**Adjusting the thickness of a film with (10-10) faces to reach a wanted band gap in Ca2HN (P-3m1)**

Our target is a band gap of 1.30 eV for Ca2HN (P-3m1), with a tolerance of 0.06 eV. The quantity to vary is the thickness of a film with (10-10) faces. Calculations are done with PBEsol in FLEUR. The calculations are limited to the settings 6, 9, 12 and 15 Å.

A first calculation at 12 Å yields 0.85 eV. The value falls short of the target. We do not yet know the direction of change, so a second run is made at 9 Å. The result is 1.31 eV. This lies within the tolerance, so we are done.